Which of 12 films with (11-20) faces has an ionisation energy of 5.00 eV, within 0.10 eV? To find out, I calculated the ionisation energy with PBE in CP2K for one candidate after another. All structures come from an earlier relaxation with PBEsol, and I used them as they were. The table below lists the band gap of each candidate, taken from earlier calculations.

```
candidate,crystal structure,film,band gap (eV)
Al2Ga3Sb5(11-20),R3m,8.7 Å,0.633
YAlO3(11-20),R-3c,10.5 Å,4.149
SrCaAl4Si4(11-20),–,"8 Å, Sr at the surface",0.355
Al2CS(11-20),P3m1,3.4 Å,1.842
MnHgSeS(11-20),P3m1,8.3 Å,0.379
Al2AsP(11-20),R3m,7.9 Å,1.270
SiGe2Sn(11-20),P3m1,"8.2 Å, H-capped",1.282
Sc5Al3B2N10(11-20),–,"8 Å, B at the surface",0.692
AlIn3N4(11-20),P3m1,5.1 Å,0.498
ZnCdAsI(11-20),R3m,8.9 Å,1.413
CdPbSeS(11-20),R3m,8.3 Å,1.696
InGaZnO4(11-20),R3m,8.3 Å,1.413
```

I chose candidates using a trend from earlier results for films with (11-20) faces. Within this group, a larger band gap is mostly accompanied by a higher ionisation energy. I started with CdPbSeS(11-20), whose ionisation energy came out as 5.28 eV. The value lies above the target, so I went on to ZnCdAsI(11-20), whose band gap is smaller (1.413 eV). It gave 5.21 eV. A straight line through the last two results puts the target at a band gap of about 0.564 eV. Of the candidates left, AlIn3N4(11-20) comes nearest with 0.498 eV, and it gave 5.15 eV. Since the result was too high, the next candidate needed a smaller band gap. I chose SrCaAl4Si4(11-20), with 0.355 eV, and got 3.59 eV. Since the result was too low, the next candidate needed a larger band gap. I chose MnHgSeS(11-20), with 0.379 eV, and got 4.98 eV. This crystal is the one I was looking for, so the search ends here.